The aim is to find the strain along [010] under uniaxial stress at which Si3SnO8 (C2/m) has a uniaxial stress of 6.038 GPa, to within 0.700 GPa. Each run uses rigid-ion Morse in LAMMPS 22 Jul 2025. No setting other than -2, -1, +1 and +2 % is available for a run.

Run one is made at -1 % and gives -3.690 GPa. It is established that more stretching needs more tensile stress. With the value so far too low, the search continues at +2 %. The result is 6.290 GPa. This meets the tolerance. The search is complete. For exactly 6.038 GPa, interpolation between the runs suggests a setting of about +1.92 %.